## PtGeSe2S2 (P3m1): finding the biaxial strain in the (0001) plane for a given strain normal to the plane

We seek the biaxial strain in the (0001) plane at which PtGeSe2S2 (P3m1) has a strain normal to the plane of 4.87 % (tolerance 0.40 %). The strain normal to the plane is calculated with PBE+D3(BJ), using GPAW. The available settings are -3, -1.5, +1.5 and +3 %. Runs cannot be performed anywhere else.

The first run, at -1.5 %, gives 2.25 %. So far the result is too low, and a crystal that is stretched in a plane usually gets thinner across it. This points to -3 %, where we obtain 4.81 %. That lies within the tolerance, and the search is complete after two runs.